The task is to find, among 10 crystals of space group P-4m2, one whose density equals 12.62 g/cm³ within 0.40 g/cm³. Each candidate is calculated in turn with the chgnet package at the CHGNet 0.3.0 level. The candidates are listed below together with their known mean atomic mass.

| candidate | mean atomic mass (u) |
|---|---|
| Fe2Co3Pt3 | 109.22 |
| Al2AsP | 39.96 |
| CdZnS2 | 60.48 |
| HfTiO4 | 48.39 |
| Co3Ni3Pt2 | 92.88 |
| TaAlO4 | 45.32 |
| TiTaO4 | 48.80 |
| ZnCdSe2 | 83.93 |
| Mg2SeS | 39.91 |
| YTaO4 | 55.64 |

The choice is guided by earlier results for crystals of space group P-4m2, in which the density is mostly higher where the mean atomic mass is higher.

The first candidate is TaAlO4, and its density comes out as 7.34 g/cm³. As the value lies below the target, ZnCdSe2 is selected, having a higher mean atomic mass of 83.93 u. It gives 5.24 g/cm³. For ZnCdSe2, the rule of thumb fails, as the result departs from the target. Other factors besides the mean atomic mass must play a part, and the search proceeds. As the value lies below the target, Fe2Co3Pt3 is selected, having a higher mean atomic mass of 109.22 u. It gives 13.93 g/cm³. Too high a value calls for a lower mean atomic mass, and Co3Ni3Pt2, with 92.88 u, is calculated next, yielding 12.70 g/cm³. This is the crystal that was sought, and the search ends after four runs.